Problem: find the biaxial strain in the (0001) plane at which the mean nearest-neighbour distance of GaAlAs2 (P3m1) reaches 2.4670 Å within 0.0020 Å. The mean nearest-neighbour distance is calculated with PBEsol in VASP. Calculations are available only at the following settings: -2, -1, 0, +1 and +2 %.

At 0 % the calculation yields 2.4529 Å.

It is known that stretching a crystal usually moves its atoms apart. With the present value too low, the next run uses +1 % and gives 2.4662 Å.

The result lies within the tolerance, so the search ends here.